A minimum direct gap of 1.15 eV, within 0.04 eV, is the target for a search among 12 crystals that contain antimony. Each candidate is calculated in turn with PBEsol0 in PySCF. Structural relaxation had been carried out separately, with r2SCAN, prior to these calculations.

The mean atomic mass is already known for each candidate and is listed below.

| candidate | mean atomic mass (u) |
|---|---|
| AlIn3Sb2As2 (C2) | 96 |
| Al3InSbP3 (Pmm2) | 51 |
| B4SbAsP2 (Pmm2) | 38 |
| Li2CuSb (F-43m) | 50 |
| AlIn2SbP2 (Imm2) | 73 |
| AlIn2SbAs2 (I-4m2) | 88 |
| Li2AgSb (F-43m) | 61 |
| AlIn2SbP2 (I-4m2) | 73 |
| Al4SbAs3 (P-43m) | 57 |
| AlIn2SbAs2 (Imm2) | 88 |
| Ga4SbAs3 (P-43m) | 78 |
| Al3Sb2As (P3m1) | 67 |

The choice is guided by earlier results for crystals that contain antimony, in which a higher mean atomic mass mostly came with a smaller minimum direct gap. The minimum direct gap of Al3InSbP3, taken first, comes out as 2.17 eV. With the result too high, AlIn3Sb2As2 is calculated next, as its mean atomic mass of 96 u is higher. The value obtained is 1.14 eV. The crystal sought is thereby found, and no further candidates are examined.